### Looking through crystals of space group P3m1 for a set maximum zone-centre phonon frequency without LO shift

The task is to find, among 14 crystals of space group P3m1, one with a maximum zone-centre phonon frequency without LO shift of 626 cm⁻¹, give or take 20 cm⁻¹. Each candidate is calculated in turn with PET-MAD-S 1.6 in UPET. Each candidate's bulk modulus is already known from past calculations. The table gathers them in one place.

\begin{tabular}{lr}
\hline
candidate & bulk modulus (GPa) \\
\hline
AlGa3Sb2P2 & 62.89 \\
Si3Ge4Pb & 63.43 \\
In6PN5 & 119.54 \\
MgCdHgSe3 & 47.62 \\
TaWSiC & 233.24 \\
Al2GaAs3 & 67.13 \\
Mg2Cd2HgSe5 & 47.75 \\
B3P2N & 203.05 \\
Si4Ge7Sn & 68.42 \\
AlIn5P6 & 67.46 \\
Si6Ge9Sn & 71.19 \\
In3P2N & 79.59 \\
ZrHf3Nb2N6 & 224.56 \\
RuWC2 & 259.76 \\
\hline
\end{tabular}

The choice of candidates draws on a trend seen in crystals of space group P3m1. There, a higher bulk modulus mostly goes with a higher maximum zone-centre phonon frequency without LO shift.

1. The first candidate is RuWC2. Its maximum zone-centre phonon frequency without LO shift comes out at 693 cm⁻¹.
2. This is above the target. A candidate with a lower bulk modulus should help, and TaWSiC has one, at 233.24 GPa. Its result is 636 cm⁻¹.

That result is close enough to the target of 626 cm⁻¹. The search ends with this crystal.